Task: among 10 crystals that contain aluminium, find one with a formation energy of -1.85 eV/atom, within 0.10 eV/atom. Each candidate is calculated in turn with MACE-MPA-0 in MACE. Each candidate has a known mean nearest-neighbour distance from earlier calculations. See the table.

<table>
<tr><th>candidate</th><th>structure</th><th>mean nearest-neighbour distance (Å)</th></tr>
<tr><td>La3ScAl4O12</td><td>Im-3m</td><td>2.0414</td></tr>
<tr><td>Al6C3N2</td><td>R-3m</td><td>1.9165</td></tr>
<tr><td>LuAl2N3</td><td>Immm</td><td>2.0672</td></tr>
<tr><td>BaTiAl2O6</td><td>R-3</td><td>1.9832</td></tr>
<tr><td>Sc5AlN6</td><td>P-3m1</td><td>2.2142</td></tr>
<tr><td>Al5Ga</td><td>C2/m</td><td>2.8512</td></tr>
<tr><td>Al5Sb4As</td><td>I-4</td><td>2.5880</td></tr>
<tr><td>Al2Ga3InSb4As2</td><td>C2</td><td>2.7499</td></tr>
<tr><td>Al2NiRu</td><td>Heusler</td><td>2.5502</td></tr>
<tr><td>Mg3AlGaO6</td><td>R3m</td><td>1.9620</td></tr>
</table>

Earlier results for crystals that contain aluminium help here. In these, the formation energy is mostly higher when the mean nearest-neighbour distance is larger. The calculation for BaTiAl2O6 comes first. It gives a formation energy of -3.12 eV/atom. Too low. Next is Sc5AlN6, whose mean nearest-neighbour distance is larger (2.2142 Å). The result is -1.81 eV/atom. This crystal fits. The search stops here.